Screening films with (110) faces for a target electron affinity

Among 11 films with (110) faces, I looked for one with an electron affinity of 4.047 eV within 0.090 eV, calculating the electron affinity with PBE+D3 in VASP 6.6.1 for one candidate at a time. All calculations start from structures that I relaxed previously with PBE. Table 1 lists the band gap of each candidate, taken from earlier calculations.

\begin{tabular}{lrrr}
\hline
candidate & crystal structure & film & band gap (eV) \\
\hline
SiCO4(110) & C222\_1 & 9.0 Å & 4.70 \\
SiC(110) & zinc blende & 6.2 Å, H-capped & 2.46 \\
RbKCl2(110) & P4/mmm & 19.7 Å & 4.76 \\
SiO2(110) & C222\_1 & 13.1 Å & 1.58 \\
NaS2(110) & I-42d & 6.9 Å & 1.99 \\
GaCuSe2(110) & I-42d & 8.0 Å & 0.99 \\
InCuSe2(110) & I-42d & 8.3 Å & 0.61 \\
InSb(110) & zinc blende & 7.0 Å & 0.33 \\
CdO(110) & zinc blende & 10.9 Å & 0.48 \\
MgZnO2(110) & P4/mmm & 8.6 Å & 1.18 \\
CuInS2(110) & I-42d & 7.9 Å & 0.68 \\
\hline
\end{tabular}

The choice of candidates was guided by earlier results for films with (110) faces, in which a larger band gap was mostly accompanied by a smaller electron affinity.

I began with CdO(110) and found an electron affinity of 5.197 eV. Since the result is above the target, the next candidate was NaS2(110), with a larger band gap of 1.99 eV. This gave 3.344 eV. A linear estimate from the last two results places the target near a band gap of 1.42 eV. The nearest remaining candidate is SiO2(110), with 1.58 eV, which gave 4.928 eV. After three runs, the search ends without a match. The results so far, together with the rule that guided the search, place the wanted crystal at a band gap between 1.58 eV and 1.99 eV, yet none of the untried candidates falls in that interval. The closest value I obtained was 3.344 eV, for NaS2(110).